### The density of crystals that contain chromium and the search for a target value

Using PET-OMat-S in UPET 0.3.1, we calculate the density of 13 crystals that contain chromium one by one until a value of 4.346 g/cm³, within 0.300 g/cm³, is found. The table below gives the mean atomic mass of each candidate, which is known beforehand.

| candidate | mean atomic mass (u) |
|---|---|
| TaCrN2 (P-6m2) | 65.24 |
| BaCr3O4 (Cmmm) | 44.66 |
| HfCrWN3 (P3m1) | 76.06 |
| KEuHfCrO6 (F-43m) | 51.75 |
| Hf2Ti2CrN5 (I4mm) | 57.47 |
| K3NaCrCl6 (R-3m) | 36.82 |
| CrCuAsI (R3m) | 79.34 |
| Nd2VCrO6 (P4/mmm) | 48.74 |
| CrFeSb2 (P-3m1) | 87.84 |
| CrH2 (fluorite) | 18.00 |
| CrIr3 (Cu3Au type) | 157.16 |
| CrB (Cmcm) | 31.40 |
| CrCuS2 (P-3m1) | 44.92 |

Among crystals that contain chromium, a higher mean atomic mass mostly goes with a higher density, as earlier results show. This tells us which candidates to try first.

Our first calculation is for CrIr3, and the result is 18.759 g/cm³. Too high. Following the rule of thumb, we move to a lower mean atomic mass and calculate K3NaCrCl6 (36.82 u), which gives 2.033 g/cm³. A linear estimate based on the last two points places the target at a mean atomic mass of roughly 53.46 u. We therefore calculate KEuHfCrO6, whose mean atomic mass of 51.75 u is closest, and obtain 6.799 g/cm³. The linear estimate from the last two results is a mean atomic mass of about 44.07 u. Among the remaining crystals, BaCr3O4, with 44.66 u, is nearest, and its value is 4.471 g/cm³. With this value inside the tolerance, the search is complete after four runs, and this crystal is the one sought.